Which strain along [11-20] under uniaxial stress gives TlBiS2 (R-3m) the density we want

So for TlBiS2 (R-3m), we're looking for the strain along [11-20] under uniaxial stress where the density comes out at 7.25 g/cm³, within 0.01 g/cm³. The runs are PET-OMat-S, done in UPET 0.3.1. Runs are possible at -3.6, -2.4, -1.2 and 0 %. That's the full list.

Start with 0 %. It comes out at 7.15 g/cm³. The last value was too low. We know stretching a crystal usually lowers its density. That tells us the side to search. -2.4 % is next, and it gives 7.22 g/cm³. The straight line through the last two results reaches the target near -3.4 %. So next is -3.6 %, the closest we have. That gives 7.25 g/cm³. That is close enough to 7.25 g/cm³. The search is done after three runs.